The question addressed here is which thickness of a film with (11-20) faces gives MgZnO2 (R3m) a band gap of 1.92 eV, to within 0.01 eV. Runs are carried out with PBEsol in VASP. Only the settings 4.9, 6.5, 8.1 and 9.7 Å are available for these runs.

Starting at 6.5 Å yields 2.05 eV. That is too high, but which way to go is not yet known from one run. A trial at 4.9 Å gives 2.06 eV. Since the value moved further from the target, the next run goes the other way, to 9.7 Å. The result is 1.86 eV. The runs at 6.5 Å and 9.7 Å now bracket the target. A run at the intermediate setting 8.1 Å gives 1.91 eV. This falls within tolerance, so the search is complete after four runs.